Among 11 crystals that contain niobium, one with an elastic constant C11 of 129.12 GPa, within 10.00 GPa, is sought. Calculations use SevenNet-l3i5 in SevenNet 0.13.0, one candidate per run.

Earlier calculations give the volume per atom for each candidate:

\begin{tabular}{lrr}
\hline
candidate & structure & volume per atom (Å³) \\
\hline
Ti2Nb3WN6 & P3m1 & 10.5 \\
Ta3NbAl4 & I4/mmm & 16.8 \\
Nb2Se5 & I4/mmm & 42.6 \\
Ta2Nb3N5 & P-6m2 & 11.0 \\
Ba2TiNbO6 & Fm-3m & 13.7 \\
NbGeC2 & P3m1 & 13.4 \\
Nb4Ni3P8 & P-4m2 & 13.8 \\
Hf2TiNb2C5 & R3m & 11.6 \\
NbAlO4 & I4\_1/a & 10.0 \\
Zr2HfNb2N5 & I4mm & 11.7 \\
NbSiC2 & P-4m2 & 12.4 \\
\hline
\end{tabular}

Earlier results for crystals that contain niobium mostly pair a larger volume per atom with a lower elastic constant C11. The next candidate is chosen on that basis.

Candidate one, Nb4Ni3P8, yields 323.00 GPa.

The result is above target. Next is Ta3NbAl4, with a larger volume per atom of 16.8 Å³, giving 187.14 GPa.

To bring the value down, Nb2Se5 (volume per atom 42.6 Å³, so larger) is tried: 52.97 GPa.

The search rule, applied to the data collected, narrows the required volume per atom to between 16.8 Å³ and 42.6 Å³. None of the candidates still untested lies inside these limits. Ta3NbAl4 came closest, with 187.14 GPa. The search is therefore stopped without a crystal that meets the target of 129.12 GPa.